**What strain along [110] under uniaxial stress gives ZnPbO2 (P4mm) the minimum direct gap we want?**

We want the strain along [110] under uniaxial stress at which ZnPbO2 (P4mm) has a minimum direct gap of 3.009 eV, to within 0.005 eV, and we find it with mBJ calculations in VASP. The crystal structures were relaxed beforehand with rev-vdW-DF2, a different method from the one used for these values. The possible settings are -1.2, 0, +1.2 and +2.4 %. Runs at other values are not an option.

We start at 0 % and get 2.981 eV. Since the result falls short and one run says nothing about the direction, we try +1.2 %, which gives 3.012 eV. This is close enough to the target of 3.009 eV, and the search stops. To hit 3.009 eV exactly, interpolation between the runs points to roughly +1.08 %.